# A search over crystals with the Heusler structure for a chosen density of states near the Fermi level

Our goal is a crystal with a density of states near the Fermi level of 0.27 states/eV per atom, within 0.02 states/eV per atom, among 12 crystals with the Heusler structure. With HISS in the unnamed plane-wave code, we calculate one candidate at a time until we find one. The following table shows the volume per atom for each candidate, as obtained in earlier calculations.

| candidate | volume per atom (Å³) |
|---|---|
| ZrAlNi2 | 13.949 |
| Al2CoIr | 12.199 |
| LiCo2Ge | 10.285 |
| TaNbW2 | 16.598 |
| Al2RhIr | 13.048 |
| HfAlNi2 | 13.749 |
| Al2CuIr | 13.248 |
| MnAlCu2 | 13.715 |
| VAlNi2 | 11.694 |
| Al2PtIr | 13.739 |
| TaAlNi2 | 12.921 |
| TiTaW2 | 16.248 |

We can guide the search with a trend seen in earlier results for crystals with the Heusler structure: where the volume per atom is larger, the density of states near the Fermi level is mostly higher as well.

We begin the search with Al2CoIr, obtaining a density of states near the Fermi level of 0.20 states/eV per atom. That falls short of the target, so we move to Al2RhIr, which has a larger volume per atom of 13.048 Å³. The calculation gives 0.18 states/eV per atom. The rule of thumb fails for Al2RhIr, whose result lies further from the target than before. The volume per atom alone does not settle the matter, and we carry on. Because the value is below the target, we look for a larger volume per atom and take Al2PtIr (13.739 Å³). Its result is 0.49 states/eV per atom. From the last two results, a linear estimate gives a volume per atom of roughly 13.249 Å³. Among the candidates left, Al2CuIr is nearest with 13.248 Å³. The result is 0.28 states/eV per atom. The search among the crystals is complete, since this one meets the target of 0.27 states/eV per atom.